The question was which of these 12 crystals of space group I4/mmm has a maximum zone-centre phonon frequency without LO shift of 404 cm⁻¹, give or take 20 cm⁻¹. I ran the candidates one by one with PBEsol in the unnamed code. Below is what earlier calculations give for the mean nearest-neighbour distance of each candidate.

```
candidate  mean nearest-neighbour distance (Å)
CuPd2                                     2.61
In2Ge3O6                                  2.01
Pd8Mo                                     2.69
Fe2CoPt5                                  2.69
Th2BiN2                                   2.59
Ti2MoN3                                   2.10
LaN2                                      1.68
Ta2Ru                                     2.74
Sr3Al2O6                                  2.03
Cu2PtRh                                   2.60
FeNi2                                     2.46
Zr2HfCN2                                  2.28
```

The choice follows a trend seen for crystals of space group I4/mmm: where the mean nearest-neighbour distance is larger, the maximum zone-centre phonon frequency without LO shift is mostly lower.

The first run was for Th2BiN2. It gave a maximum zone-centre phonon frequency without LO shift of 547 cm⁻¹.

The result was above the target. So I went to a larger mean nearest-neighbour distance and chose Ta2Ru (2.74 Å). That gave 204 cm⁻¹.

That falls short. A crystal with a smaller mean nearest-neighbour distance should help, so I ran CuPd2, whose mean nearest-neighbour distance is 2.61 Å. It gave 229 cm⁻¹.

The value was too low, so the next candidate needed a smaller mean nearest-neighbour distance. Cu2PtRh has 2.60 Å. Its result was 257 cm⁻¹.

The search came up empty after four runs. For a target of 404 cm⁻¹, the results and the search rule say the mean nearest-neighbour distance should lie between 2.59 Å and 2.60 Å. No untried candidate does. Th2BiN2 was the closest, at 547 cm⁻¹.